# Crystals that contain tellurium screened by Fermi velocity

Target: a Fermi velocity of 7.9 ×10⁵ m/s ± 0.2 ×10⁵ m/s. Candidates: 10 crystals that contain tellurium. Method: PBE, CP2K, one candidate per run. Geometries were taken from a prior relaxation with PBEsol. Already available for all candidates is the mean atomic mass, tabulated below.

```
candidate  structure  mean atomic mass (u)
CrCoTe2        P-3m1                  91.5
CrFeTe2        P-3m1                  90.8
YAgTeO           R3m                  85.1
GaAuTe2          R3m                 130.5
PtTe            R-3m                 161.3
PdTe       NiAs type                 117.0
In2TeS          R-3m                  97.3
NiTe       NiAs type                  93.1
ScTe        wurtzite                  86.3
Ni2TeO          P3m1                  65.2
```

For crystals that contain tellurium, previous results show that the Fermi velocity is mostly higher where the mean atomic mass is higher. The next candidate is chosen with this in mind.

1. First to be calculated is YAgTeO, with 2.5 ×10⁵ m/s.
2. The result falls short of the target. The next candidate therefore has a higher mean atomic mass: GaAuTe2 (130.5 u), which gives 4.4 ×10⁵ m/s.
3. Below target. Next: PtTe, higher mean atomic mass (161.3 u). Result: 8.0 ×10⁵ m/s.

This crystal is therefore the one sought, and no further candidates are examined.